### Tuning the ionisation energy of WMoSe4 (Pmmn) through the number of layers

The question addressed by these r2SCAN+D3(BJ)-ATM calculations in the unnamed plane-wave code is at which number of layers the ionisation energy of WMoSe4 (Pmmn) equals 5.286 eV, within a tolerance of 0.010 eV. Only the settings 1, 2, 3 and 5 layers were available for the runs.

The first run, at 1 layer, gives 5.435 eV. The opening run sat at one end of the available settings, and the value it produced was too high. The remaining candidates all lie on one side, so 2 layers comes next. Its result is 5.280 eV. Since this falls within the tolerance, the search is finished.